### Searching crystals that contain phosphorus for a wanted band gap

We search 12 crystals that contain phosphorus for a band gap of 2.3 eV. The tolerance is 0.1 eV. Candidates are calculated one at a time with PBEsol+D3 in PySCF. Structure relaxation was done separately, with PBEsol.

Each candidate's mean atomic mass is known in advance, as follows:

| candidate | structure | mean atomic mass (u) |
|---|---|---|
| Al6AsP5 | P3m1 | 32.64 |
| AlSbP2 | P3m1 | 52.67 |
| Al2Ga2As3P | Pm | 56.14 |
| AlIn3P4 | P-4m2 | 61.92 |
| Al6Sb2As3P | C2 | 55.10 |
| AlInP2 | P-4m2 | 50.94 |
| Al2GaAs2P | P3m1 | 50.75 |
| GaAlP2 | Pmn2_1 | 39.66 |
| B6P | R-3m | 13.69 |
| AlP | wurtzite | 28.98 |
| Al6Sb2AsP3 | C2 | 47.77 |
| AlGaAsP | Pm | 50.65 |

Earlier results on crystals that contain phosphorus help here. Where the mean atomic mass is higher, the band gap is mostly smaller. The next candidate is chosen on this basis.

The first candidate is Al2GaAs2P. Its band gap comes out as 1.2 eV. The result is too low. AlP has a lower mean atomic mass, namely 28.98 u. It comes out at 1.9 eV. Drawing a straight line through the last two results gives about 16.54 u for the mean atomic mass. Of those left, B6P (13.69 u) is nearest: 2.4 eV. With 2.4 eV, B6P reaches the target of 2.3 eV. The search ends after three runs.